Among 11 crystals of space group P-4m2, a crystal with a c-axis lattice thermal conductivity at 300 K of 22.6 W/(m K) ± 2.0 W/(m K) is sought. Candidates are calculated one after another using UPET 0.3.1 at the PET-OMat-S level. The mean atomic mass of each candidate is already known and is listed below.

| candidate | mean atomic mass (u) |
|---|---|
| ZnCdSe2 | 83.93 |
| Ga3InP4 | 55.99 |
| Al2SbP | 51.67 |
| ScAl5N6 | 21.99 |
| AlBP2 | 24.93 |
| AlBN2 | 16.45 |
| Al2CO | 20.49 |
| ZnHgS2 | 82.52 |
| ScInN2 | 46.95 |
| In3AsP2 | 80.22 |
| YGaN2 | 46.66 |

The choice of candidates is guided by earlier results for crystals of space group P-4m2, in which a higher mean atomic mass mostly goes with a lower c-axis lattice thermal conductivity at 300 K.

1. Starting with ZnHgS2, a value of 1.7 W/(m K) was obtained.
2. To bring the value up, the next pick had a lower mean atomic mass. It was Ga3InP4, whose mean atomic mass was 55.99 u, and the result was 32.8 W/(m K).
3. Since the value was above the target, In3AsP2 was tried next, with a higher mean atomic mass of 80.22 u. The result was 22.5 W/(m K).

This crystal reproduces 22.6 W/(m K) within the tolerance and is therefore the one that was looked for.